### Strain along [010] under uniaxial stress as a control of the uniaxial stress in Ba4NbSbS8 (C2/m)

We determine the strain along [010] under uniaxial stress at which the uniaxial stress of Ba4NbSbS8 (C2/m) reaches −2.5 GPa, within 0.2 GPa, using PBE calculations in the unnamed code. Calculations are available only at -2.4, -1.2, +1.2 and +2.4 %.

Starting at +1.2 %, we obtain 0.9 GPa. The value so far is too high. Since more stretching needs more tensile stress, the next run used −2.4 %, which gave −2.5 GPa. This value falls within the tolerance, and no further runs are needed.